Search log for AlIn4P5 (Imm2): which pressure gives a change in volume per atom of -9.61 %, with a tolerance of 0.30 %? Each point is a PBE calculation in VASP 6.6.1. Only 2, 4, 6 and 8 GPa are available as settings for the runs.

First run at 2 GPa: -2.91 %. With the starting run at the edge of the range and its value too high, all remaining candidates lie on one side. Result for 4 GPa: -5.41 %. Fitting a straight line to the last pair of runs points to about 7.4 GPa. At 8 GPa, the nearest setting on offer, the result is -9.55 %. This meets the tolerance. Search finished.